### A target density for WC (WC type): search over the biaxial strain in the (10-10) plane

The biaxial strain in the (10-10) plane is sought at which the density of WC (WC type) reaches 14.982 g/cm³, within 0.010 g/cm³. This is answered by calculations with CHGNet 0.3.0 in the chgnet package. Available settings: 0, +0.75, +1.5 and +2.25 %. No other settings can be run.

The search is started at 0 %. The result is 15.320 g/cm³. The present value is too high. The side to search is set by a known relation: stretching a crystal usually lowers its density. Accordingly +0.75 % is used. It yields 15.231 g/cm³. From a linear estimate, the target is expected near +2.85 %. So +2.25 % is used, as the closest setting. The result is 14.956 g/cm³. Since the target falls between the results at +0.75 % and +2.25 %, +1.5 % is used next. This gives 15.028 g/cm³. No setting meets the tolerance. The target of 14.982 g/cm³ lies between the results of +1.5 % and +2.25 %, which are neighbours among the available settings. Neither result is close enough. The nearest is obtained with +2.25 %, at 14.956 g/cm³. A straight line between the two results reaches the target at about +1.98 %.